The question addressed here is at which biaxial strain in the (001) plane the mean nearest-neighbour distance of TiSnPb2O6 (Fm-3m) comes to 2.121 Å, allowing a deviation of 0.002 Å. Calculations with r2SCAN+SOC, run in the unnamed plane-wave code, are used to answer it. Calculations in this data set can be run only at -2.25, -1.5, -0.75 and 0 %, and no intermediate settings are available.

Starting at -0.75 %, the value obtained is 2.131 Å.

The value so far was too high, and since stretching a crystal usually moves its atoms apart, the search moved to -1.5 %, which gave 2.121 Å. This meets the target of 2.121 Å within the tolerance, and the search stopped after two runs in total.